# Which of the crystals that contain selenium has the wanted minimum direct gap

There are 15 crystals that contain selenium to choose from, and the goal is a minimum direct gap of 3.524 eV within 0.100 eV. Candidates are calculated in turn with r2SCAN+D3(BJ) in the unnamed code. Earlier calculations already provide the mean nearest-neighbour distance of all candidates:

| candidate | structure | mean nearest-neighbour distance (Å) |
|---|---|---|
| ZrSe2 | I4_1/amd | 2.659 |
| MoSeS | P-6m2 | 2.463 |
| AlPSe2S2 | C2 | 2.145 |
| MgGa2Se4 | R-3m | 2.405 |
| Al8Se5S3 | P3m1 | 2.392 |
| GeSeS | P2/m | 2.458 |
| PtSnSe2S2 | Pm | 2.472 |
| Mo2SeS3 | Pm | 2.419 |
| In2SeS | P6_3mc | 2.582 |
| Sb4Se3S3 | P2/m | 2.717 |
| SeCO | R3m | 1.339 |
| Mo2Se3S | P-3m1 | 2.485 |
| Bi2SeO5 | Aem2 | 1.928 |
| ScGaAu2Se4 | P-3m1 | 2.453 |
| ZrSe2 | CdI2 type | 2.688 |

In earlier results for crystals that contain selenium, the mean nearest-neighbour distance and the minimum direct gap mostly move in opposite directions. A larger mean nearest-neighbour distance therefore points to a smaller minimum direct gap, and that guides the choice.

For In2SeS, the first candidate, the result is 1.057 eV. The last result lies below the target. Going to a smaller mean nearest-neighbour distance, the choice is Bi2SeO5 with 1.928 Å, giving 3.394 eV. That is too low, so the next pick has a smaller mean nearest-neighbour distance: SeCO, with 1.339 Å. It gives 4.498 eV. After three runs, the search ends without a match. Going by the results so far and the rule that guided the search, the crystal we want should have a mean nearest-neighbour distance between 1.339 Å and 1.928 Å, but none of the untried candidates falls in that window. The closest result was that of Bi2SeO5, at 3.394 eV.